Al2GaSb2As (P3m1): setting the density by varying the biaxial strain in the (0001) plane

For Al2GaSb2As (P3m1), the biaxial strain in the (0001) plane is sought at which the density comes to 4.44 g/cm³ (within 0.01 g/cm³). Calculations with PBE in VASP were used for this. Apart from -2.25, -1.5, -0.75 and 0 %, no settings are accessible to the runs.

The initial run was done at -1.5 % and yields 4.49 g/cm³. The value so far is too high. Since stretching a crystal usually lowers its density, the next run uses 0 %, which gives 4.39 g/cm³. From a straight line through the two most recent results, the target should be met near -0.75 %. The run was made at -0.75 %, the nearest possible setting, giving 4.44 g/cm³. This falls within the tolerance, so the search is complete after three runs.

Each of the runs discussed above is collected in the table that follows, ordered as they were run.

| strain (%) | density (g/cm³) |
|---|---|
| -1.5 | 4.49 |
| 0 | 4.39 |
| -0.75 | 4.44 |